This example shows how to search 12 crystals that contain oxygen for a volume per atom of 12.83 Å³, to within 0.20 Å³, by calculating the volume per atom of one candidate at a time with PBE+U in VASP. The mean atomic mass is already known for all the candidates. It is listed below.

```
candidate,structure,mean atomic mass (u)
BaLaCoO4,Aea2,57.02
Cr2MoBiO8,C2/m,44.74
Cs2CoSnO3,Pnma,70.21
Lu3NiO6,Cmc2_1,67.96
Li3LuV4O12,P1,29.58
Na2Mn2B2O7,Cc,22.27
Na2VFeO4,C2,27.10
NaNi2BiO4,P4/nmm,51.67
Ho2FeTcO6,I4/m,57.87
Y3V2Sb3O14,C2,43.54
Al4CdCuO8,F-43m,29.42
Ba4VMo2O12,C2/m,51.80
```

A helpful pattern from earlier results on crystals that contain oxygen is that a higher mean atomic mass usually comes with a larger volume per atom. We follow it when choosing.

We begin with Li3LuV4O12, which gives a volume per atom of 10.00 Å³.

Since the value is too low, we look for a higher mean atomic mass. Y3V2Sb3O14 has 43.54 u, and its result is 12.74 Å³.

This lies within the tolerance, so we have found our crystal after two runs.